Searching among films that contain magnesium for a target surface energy

The task is to find, among 10 films that contain magnesium, a crystal whose surface energy is 0.5 J/m² to within 0.1 J/m². Candidates are computed one by one with PBEsol in VASP 6.6.1. The mean nearest-neighbour distance of each candidate is known from earlier calculations and is listed below.

| candidate | crystal structure | film | mean nearest-neighbour distance (Å) |
|---|---|---|---|
| MgZnCdO3(11-20) | P3m1 | 4.6 Å | 1.93 |
| Mg2SiSnN4(100) | I-4 | 7.1 Å | 1.85 |
| Mg2Ge(111) | antifluorite | 7.4 Å | 2.71 |
| Mg3Zn2O5(010) | Immm | 4.2 Å | 2.11 |
| MgGeO3(11-20) | R-3 | 9.9 Å | 1.88 |
| MgAgSb(110) | half-Heusler | 9.2 Å | 2.74 |
| MgSiN2(100) | Pna2_1 | 13.2 Å | 1.79 |
| CaMgSi(11-20) | P-6m2 | 6.9 Å | 2.77 |
| KMgBi(100) | P4/nmm | 7.3 Å | 3.11 |
| Li2MgTl(110) | Heusler | 4.7 Å | 2.95 |

Among films that contain magnesium, a larger mean nearest-neighbour distance has mostly gone together with a lower surface energy in earlier results, and we use this to choose.

We calculate CaMgSi(11-20) first and obtain 1.0 J/m².

The value exceeds the target, so we turn to a crystal with a larger mean nearest-neighbour distance. For KMgBi(100), at 3.11 Å, the result is 0.5 J/m².

That matches 0.5 J/m² within the tolerance, so this crystal is the one sought, found after two runs.